Goal: a volume per atom of 11.842 Å³ ± 0.005 Å³ for MgZnO2 (P3m1), by varying the strain along [11-20] under uniaxial stress. Calculations: rigid-ion Morse, LAMMPS. The search is restricted to the settings -3, -1.5, 0, +1.5 and +3 %.

A first run at +3 % yields 11.863 Å³.

The current value is too high. As stretching a crystal usually gives it more volume, +1.5 % is the setting to try next. It gives 11.861 Å³.

The trend is right but too small, so -1.5 % follows and gives 11.810 Å³.

The last two runs, joined by a straight line, point to about +0.4 %. At 0 %, the closest available, the result is 11.843 Å³.

This lies within the tolerance. Done after four runs.